Calculations with rigid-ion Morse, run in LAMMPS, are used to find the pressure that brings the change in volume per atom of MgZnSn2O6 (R3) to -3.500 %, allowing 0.200 % either way. Only certain settings are open to the calculations here, namely 2, 4, 6 and 8 GPa.

Starting at 8 GPa, we obtain -4.596 %.

The search began at an extreme setting, and the result came out too low. That leaves settings on one side only. Trying 4 GPa next gives -2.481 %.

On a straight line through the last two points, the target falls at about 5.9 GPa. The closest setting we can use is 6 GPa, and it yields -3.577 %.

The result is within the tolerance, so the search finishes after three runs.

Below, the runs are listed one by one, in the same order as they were performed.

```
pressure (GPa)  change in volume (%)
8                             -4.596
4                             -2.481
6                             -3.577
```